Band gap of H3C8NOF2 (P2_1/c) as a function of pressure

Task: find the pressure that brings the band gap of H3C8NOF2 (P2_1/c) to 1.057 eV (tolerance 0.006 eV). Method: r2SCAN+D3(BJ)-ATM, program: the unnamed code. Only the following settings are available for calculation: 0, 2, 4 and 6 GPa.

At 0 GPa, the first run yields 1.112 eV.

The first run, made at the end of the available range, gave too high a value. This leaves the settings on one side only. Of these, 2 GPa is next, and it yields 1.057 eV. This meets the target 1.057 eV within the tolerance. The search ends, having taken two runs.